The question addressed is at which biaxial strain in the (111) plane the minimum direct gap of Si (diamond) comes to 2.29 eV, within 0.05 eV. It is answered with G0W0@PBE calculations in ABINIT. All structures had previously been relaxed using PBE. No settings other than 0, +1.5, +3 and +4.5 % can be used for runs.

A value of 3.18 eV results from the initial run at 0 %. +3 % was chosen next and gave 2.66 eV. It was selected because the first run, made at an extreme setting, gave a value that was too high, which leaves only the settings on one side.

A straight line through the last two runs reaches the target at about +5.1 %. The nearest available setting, +4.5 %, gives 2.26 eV. The search is concluded after three runs. The setting +4.5 % gives 2.26 eV, which meets the target of 2.29 eV.